We search 13 crystals that contain sulfur for a band gap of 1.8 eV, within 0.2 eV. Each candidate is calculated in turn with evGW0@r2SCAN in VASP. The crystal structures had been relaxed with HSE06+D3 before these calculations.

The table below gives the known mean atomic mass of each candidate.

```
candidate  structure  mean atomic mass (u)
CS2           rutile                  25.4
ZrS2       CdI2 type                  51.8
SO2             Aea2                  21.4
GaS         P6_3/mmc                  50.9
H4CSN2        Pmc2_1                   9.5
Zr2SeS3        P-3m1                  59.6
Zr2Se3S        P-3m1                  75.2
Bi2Te2S         R-3m                 141.0
SnS2          P6_3mc                  60.9
ZrSeS           P2/m                  67.4
MoS2        P6_3/mmc                  53.4
La2Te2S         R-3m                 113.0
W2TeSe2S        P3m1                 114.2
```

Earlier results for crystals that contain sulfur show that those with a higher mean atomic mass mostly have a smaller band gap. This guides the choice of candidate.

For ZrS2, the first candidate, the band gap is 2.1 eV.

Since the result is too high, Zr2SeS3 comes next. Its mean atomic mass of 59.6 u is higher. The calculation gives 1.7 eV.

This crystal meets the target of 1.8 eV. No more candidates need testing.